Among 9 point defects in crystals that contain zinc, the question is which has a defect formation energy of 4.682 eV, within 0.080 eV. To answer it, candidates are calculated in turn with SevenNet-l3i5 in SevenNet. The table below lists the outward shift of the neighbours of each candidate, taken from earlier calculations.

```json
[
  {"candidate": "Zn2Cd3SeS4", "crystal structure": "R3m", "defect": "S vacancy (site 3 of 4), cell of 29 atoms", "mean outward shift of neighbours (Å)": 0.149},
  {"candidate": "MgZnO2", "crystal structure": "P3m1", "defect": "O vacancy (next to 1 Mg and 3 Zn), cell of 31 atoms", "mean outward shift of neighbours (Å)": -0.129},
  {"candidate": "MgZn7O8", "crystal structure": "P3m1", "defect": "Zn vacancy (site 4 of 7), cell of 47 atoms", "mean outward shift of neighbours (Å)": 0.340},
  {"candidate": "MgZnSi2N4", "crystal structure": "Pc", "defect": "Si vacancy (site 2 of 2), cell of 31 atoms", "mean outward shift of neighbours (Å)": 0.209},
  {"candidate": "MgZnCd2O4", "crystal structure": "P3m1", "defect": "Cd-on-Mg antisite, cell of 32 atoms", "mean outward shift of neighbours (Å)": 0.169},
  {"candidate": "MgZn2Cd3O6", "crystal structure": "P3m1", "defect": "Zn-on-Cd antisite (site 3 of 3), cell of 48 atoms", "mean outward shift of neighbours (Å)": -0.182},
  {"candidate": "ZnCdO2", "crystal structure": "Pmm2", "defect": "Zn vacancy, +1% biaxial strain in the (100) plane, cell of 31 atoms", "mean outward shift of neighbours (Å)": 0.462},
  {"candidate": "ZnO", "crystal structure": "zinc blende", "defect": "Zn vacancy, cell of 31 atoms", "mean outward shift of neighbours (Å)": 0.203},
  {"candidate": "MgZn3CdSe5", "crystal structure": "Imm2", "defect": "Se vacancy (site 2 of 5), cell of 29 atoms", "mean outward shift of neighbours (Å)": -0.185}
]
```

Within point defects in crystals that contain zinc, the defect formation energy has mostly been higher where the outward shift of the neighbours is larger, according to earlier results. This rule, limited to point defects in crystals that contain zinc, steers the choice of candidates.

1. For the Zn vacancy in MgZn7O8, the first candidate, the calculated defect formation energy is 5.035 eV.
2. Since the result lies above the target, we turn to a crystal with a smaller outward shift of the neighbours. This is the Si vacancy in MgZnSi2N4, at 0.209 Å, and it gives 11.292 eV.
3. The result for the Si vacancy in MgZnSi2N4 moved away from the target, against the rule of thumb, so the outward shift of the neighbours is not all that counts. The search continues. Since the result lies above the target, we turn to a crystal with a smaller outward shift of the neighbours. This is the Se vacancy in MgZn3CdSe5, at −0.185 Å, and it gives 3.580 eV.
4. Joining the last two results by a straight line, the target falls at an outward shift of the neighbours of roughly −0.129 Å. Among those left, the O vacancy in MgZnO2 with −0.129 Å is nearest, and its result is 4.719 eV.

That is within the tolerance of the target, and this crystal is the one we wanted.